Searching crystals that contain nickel for a target Young's modulus

Target: a Young's modulus of 116.3 GPa, within 5.0 GPa. The candidates are 15 crystals that contain nickel. Their Young's modulus is calculated one by one with SevenNet-0 in SevenNet.

The table below shows the formation energy for each candidate. These values come from earlier calculations.

| candidate | formation energy (eV/atom) |
|---|---|
| Ni3PtSi3Ge (Pm) | −0.504 |
| Mn2ZnAl4Ni (Pmmm) | −0.295 |
| NiAgSn2 (P-3m1) | −0.134 |
| CoNiCu2 (Imm2) | 0.093 |
| Co2NiPt (I4/mmm) | −0.056 |
| Ti3TaAl6Ni2 (P2/m) | −0.506 |
| LaNiHgSi (Cmmm) | −0.512 |
| MnFe2NiPt2 (P4/mmm) | 0.052 |
| FeNiPdPt (Pmmm) | −0.109 |
| MnFeCo2Ni4 (Pmm2) | −0.012 |
| FeNi3 (Cu3Au type) | −0.037 |
| Al4NiAg3 (R-3m) | −0.119 |
| Al2NiRh (P4/mmm) | −0.878 |
| MnAl3Ni4 (Im-3m) | −0.489 |
| Fe8CoNi3 (P-3m1) | 0.000 |

Earlier results for crystals that contain nickel show a trend. Those with a higher formation energy mostly have a higher Young's modulus. This guides the choice. The rule applies only to crystals that contain nickel. A first calculation for MnAl3Ni4 gives 92.4 GPa. The result is too low. Next comes Mn2ZnAl4Ni, with a higher formation energy of −0.295 eV/atom. Its value is 114.2 GPa. This crystal is the one sought. The search ends.